# Finding the biaxial strain in the (001) plane that gives Si2SnO6 (C222) a target mean nearest-neighbour distance

The goal is the biaxial strain in the (001) plane that brings the mean nearest-neighbour distance of Si2SnO6 (C222) to 1.6610 Å, within 0.0005 Å. We calculate with PBEsol in VASP 6.6.1. The data set contains runs at 0, +1.5, +3 and +4.5 % only.

Starting at 0 %, the calculation gives 1.6538 Å.

The value so far is too low. Since stretching a crystal usually moves its atoms apart, the search moves to +3 %, which gives 1.6610 Å. With this result inside the tolerance, the search is complete.